The aim is to find the pressure at which AlB3N4 (Imm2) has a band gap of 2.962 eV, to within 0.010 eV. Calculations were performed with r2SCAN using the unnamed plane-wave code. Structural relaxation was carried out separately, with r2SCAN+rVV10, before the properties were computed. Calculations are available only at the following settings: 0, 1, 2 and 4 GPa.

At 0 GPa, the initial calculation yields 3.056 eV. A value that is too high at the outermost setting leaves only one direction open. This was the outcome of the first run, and the search continued with 1 GPa, which gave 2.968 eV. The result is close enough to 2.962 eV, so no further runs are needed. The search took two runs.